This record covers a search among 15 crystals that contain sulfur for an entropy at 298 K of 40 J/(K·mol of atoms) within 1 J/(K·mol of atoms). The entropy at 298 K of each candidate was calculated individually, using PBEsol in VASP.

Previously calculated volumes per atom of the candidates are listed below.

<table>
<tr><th>candidate</th><th>structure</th><th>volume per atom (Å³)</th></tr>
<tr><td>LaPb3S4</td><td>Pm-3m</td><td>25.79</td></tr>
<tr><td>K7NaS4</td><td>P-43m</td><td>31.79</td></tr>
<tr><td>OsS2</td><td>Pa-3</td><td>14.70</td></tr>
<tr><td>BeCdSeS</td><td>P3m1</td><td>20.55</td></tr>
<tr><td>ZnS</td><td>zinc blende</td><td>19.24</td></tr>
<tr><td>AlCuS2</td><td>I-42d</td><td>18.07</td></tr>
<tr><td>CsLaS2</td><td>R-3m</td><td>31.52</td></tr>
<tr><td>Ba4Se3S</td><td>Pm-3m</td><td>34.31</td></tr>
<tr><td>LiGaS2</td><td>I-42d</td><td>19.70</td></tr>
<tr><td>Y4P3S</td><td>Pm-3m</td><td>21.56</td></tr>
<tr><td>Zn4Te3S</td><td>P-43m</td><td>25.59</td></tr>
<tr><td>GeS2</td><td>I-42d</td><td>23.35</td></tr>
<tr><td>FeS2</td><td>Pnnm</td><td>13.01</td></tr>
<tr><td>K4SeS</td><td>P4/mmm</td><td>34.89</td></tr>
<tr><td>MgS</td><td>wurtzite</td><td>22.52</td></tr>
</table>

Earlier results for crystals that contain sulfur showed that those with a larger volume per atom mostly had a higher entropy at 298 K. This trend was used to choose the next candidate.

The search started with LiGaS2, which gave 26 J/(K·mol of atoms).

Too low. The next candidate, K7NaS4, had a larger volume per atom (31.79 Å³) and gave 39 J/(K·mol of atoms).

This crystal satisfied the criterion, and the search was closed.